The thickness of a film with (11-20) faces giving Ga2In2AsP3 (R3m) a mean nearest-neighbour distance of 2.412 Å (within 0.002 Å) is sought. Each run uses PET-OMAD-S in UPET 0.3.1. Runs are available only at 4.1, 6.1, 8.2 and 10.2 Å.

Start at 8.2 Å. Result: 2.407 Å. Below target, direction unknown from one point. Second run at 4.1 Å gives 2.370 Å. Further from the target after the last step. Other side, at 10.2 Å, gives 2.412 Å. That meets the tolerance. No further runs needed.